Adjustment of the density of PbTiO3 (I4/m) through the biaxial strain in the (110) plane

Calculations with PBE, performed in the unnamed plane-wave code, are used to find the biaxial strain in the (110) plane that brings the density of PbTiO3 (I4/m) to 6.649 g/cm³ within 0.009 g/cm³. The settings accessible to the calculations are restricted to -2.25, -1.5, -0.75 and 0 %.

The search is started at 0 %, which yields 6.584 g/cm³.
The last value was found to be too low. This points to the side of -0.75 %, because stretching a crystal usually lowers its density, and a value of 6.645 g/cm³ was obtained with that setting.
The target value, 6.649 g/cm³, is thus reached within the tolerance, and the search was stopped.